Let's find a crystal among 13 crystals of two elements whose minimum direct gap is 2.2 eV, within 0.1 eV. We run SIESTA 5.4.2 with vdW-DF-C09 on one candidate at a time. Before any of this, the structures had already been relaxed with PBEsol. The table below gives the mean atomic mass of each candidate, which we know in advance.

| candidate | structure | mean atomic mass (u) |
|---|---|---|
| In2O3 | Pbcn | 55.53 |
| Cs2S | Pnma | 99.29 |
| ZrO2 | I4_1/amd | 41.07 |
| B6P | R-3m | 13.69 |
| ZnS | P6_3mc | 48.72 |
| Li2S | Pnma | 15.31 |
| SnC | P6_3mc | 65.36 |
| Cu2O | Pn-3m | 47.70 |
| Al2O3 | R-3c | 20.39 |
| SiC | R3m | 20.05 |
| HfO2 | Pbca | 70.16 |
| SnO2 | I4_1/amd | 50.24 |
| Si3N4 | P6_3/m | 20.04 |

To choose the next candidate, we lean on earlier results for crystals of two elements, which show that those with a higher mean atomic mass mostly have a smaller minimum direct gap.

The first candidate is SiC, which gives 2.9 eV.

Too high. ZrO2, whose mean atomic mass is 41.07 u, is higher in mean atomic mass and gives 4.0 eV.

With ZrO2 we actually got further from the target, which the rule of thumb didn't predict. Clearly the mean atomic mass doesn't decide everything. We are too high. A crystal with a higher mean atomic mass should help. HfO2 has 70.16 u and gives 3.9 eV.

The result exceeds the target, so a higher mean atomic mass is needed. Cs2S has 99.29 u and gives 2.2 eV.

This is the crystal we were looking for, so the search ends here.